## Selecting among crystals that contain scandium by effective hole mass

Using PBE in VASP, we calculate the effective hole mass of 11 crystals that contain scandium one by one until we find a value within 0.020 mₑ of 0.492 mₑ. Previous calculations provide the band gap for every candidate:

| candidate | structure | band gap (eV) |
|---|---|---|
| YSc4Al4InN10 | P-1 | 1.004 |
| LuYSc2O6 | Pm | 3.078 |
| Sc2Al3GaN6 | P-1 | 1.346 |
| ScGaIn2N4 | P3m1 | 0.824 |
| ScAlIn2N4 | P2/c | 1.713 |
| YSc2AlN4 | C2/m | 0.382 |
| ScTa2AlO8 | Imm2 | 2.729 |
| LaScO3 | cubic perovskite | 2.824 |
| Sc3BiTe4Se2 | Pm | 0.892 |
| ScGa6InN8 | R-3m | 0.654 |
| Sc3Al3Ga2N8 | Cm | 1.526 |

In earlier results for crystals that contain scandium, candidates with a larger band gap mostly showed a larger effective hole mass. That trend guides the selection here.

The calculation for YSc4Al4InN10, our first candidate, returns 0.419 mₑ.

Since the value is too low, the next choice is Sc2Al3GaN6, whose band gap of 1.346 eV is larger. It yields 0.367 mₑ.

The result for Sc2Al3GaN6 moved away from the target, against the rule of thumb, so band gap is not all that counts. The search continues. To bring the value up toward the target, we try a larger band gap. Sc3Al3Ga2N8, at 1.526 eV, gives 0.471 mₑ.

A straight line through the last two results suggests a band gap near 1.562 eV. ScAlIn2N4, at 1.713 eV, is the nearest remaining candidate and yields 0.479 mₑ.

This crystal meets the target of 0.492 mₑ within the tolerance, so it is the one we were looking for, found after four runs.